Selecting a crystal by minimum direct gap from crystals of four elements

This section looks among 11 crystals of four elements for one whose minimum direct gap lies within 0.1 eV of 2.6 eV. Each candidate was calculated in turn with mBJ in VASP 6.6.1. Before these calculations, I relaxed the crystal structures with PBE. The following table gives the known mean atomic mass for every candidate.

```json
[
  {"candidate": "Ca2ZrHfS6", "structure": "R3", "mean atomic mass (u)": 54.2},
  {"candidate": "Cs2CdAu4S4", "structure": "Ibam", "mean atomic mass (u)": 117.7},
  {"candidate": "Mg2ZrGeO6", "structure": "R3", "mean atomic mass (u)": 30.8},
  {"candidate": "Ba3Zr2HfO9", "structure": "P4/mmm", "mean atomic mass (u)": 61.1},
  {"candidate": "Zn6Te2SeS3", "structure": "P3m1", "mean atomic mass (u)": 68.6},
  {"candidate": "SiGeSn2O8", "structure": "C2/m", "mean atomic mass (u)": 38.8},
  {"candidate": "YAgSO", "structure": "I-4m2", "mean atomic mass (u)": 61.2},
  {"candidate": "La3Si2N3O4", "structure": "Immm", "mean atomic mass (u)": 48.2},
  {"candidate": "Si4GeSnO12", "structure": "C2", "mean atomic mass (u)": 27.5},
  {"candidate": "ZrSiN2O", "structure": "Cm", "mean atomic mass (u)": 32.7},
  {"candidate": "TiSnPb2O6", "structure": "P4mm", "mean atomic mass (u)": 67.7}
]
```

Earlier results show a tendency among crystals of four elements: a higher mean atomic mass mostly goes with a smaller minimum direct gap. This served as a guide for the choice.

A first calculation for Ca2ZrHfS6 gave 2.3 eV.

With the result too low, a lower mean atomic mass was called for, and La3Si2N3O4 (48.2 u) came next, giving 2.6 eV.

This crystal is the one that was sought, and the search ended after two runs.